Which of 10 crystals that contain silicon has a longitudinal speed of sound of 5.09 km/s, within 0.10 km/s? We calculate the longitudinal speed of sound one candidate at a time with PET-OMat-S in UPET. Known values of the mean atomic mass for the candidates:

| candidate | structure | mean atomic mass (u) |
|---|---|---|
| Al2PdSi2 | P-3m1 | 43.3 |
| Ru4SiPb3 | R3 | 131.7 |
| HfCoPtSi2 | Cmme | 97.7 |
| TiCo2NiSi2 | P2_1/c | 46.8 |
| Co3SiSn3 | Cm | 80.1 |
| Si2Ge3Sn3 | P3m1 | 78.8 |
| Mn2GaCo4Si | P4/mmm | 55.4 |
| TaIrSi | half-Heusler | 133.8 |
| Co2RuSi6 | I4/mmm | 43.0 |
| Pt6Si2Ge | P-6 | 144.4 |

Earlier results show a trend for crystals that contain silicon. A higher mean atomic mass usually comes with a lower longitudinal speed of sound. We choose candidates with this in mind.

For TiCo2NiSi2, the first candidate, the longitudinal speed of sound is 6.46 km/s.

This is too high, so we pick a crystal with a higher mean atomic mass: HfCoPtSi2, at 97.7 u. It gives 5.10 km/s.

This crystal fits, and the search is done after two runs.